**Identifying one of the crystals that contain silicon with a specified effective electron mass**

The task is to find which of 11 crystals that contain silicon has an effective electron mass of 1.245 mₑ, within 0.040 mₑ. The effective electron mass is calculated for one candidate at a time with GLLB-SC in GPAW. All calculations start from geometries relaxed with r2SCAN.

The band gap of each candidate is known from earlier calculations and is listed below.

```
candidate	structure	band gap (eV)
Si2SnO6	C2/c	6.2
Ge2SiN4	Cc	4.3
Si10GeSn	Cm	0.8
TaAlSiGeO8	I-4m2	6.4
SiGe	wurtzite	0.8
ZrSi3O8	C2/m	6.1
SnSiO4	Pc	6.3
ZnSiN2	R-3m	4.0
Si3SnC2	P321	1.4
Si22SnC	Amm2	0.7
Si5GeN8	I-4	5.9
```

In earlier work on crystals that contain silicon, crystals with a larger band gap have mostly shown a larger effective electron mass. The next candidate is chosen with this in mind.

The search began with Si10GeSn. Its effective electron mass came out as 0.269 mₑ. The value lies below the target. The next calculation was for SnSiO4, which has a larger band gap (6.3 eV), and the result was 0.651 mₑ. The result falls short of the target. The next candidate is therefore TaAlSiGeO8, whose band gap is larger at 6.4 eV. Its result was 1.237 mₑ. The result matches the target of 1.245 mₑ, so this is the crystal that was looked for. The search took three runs.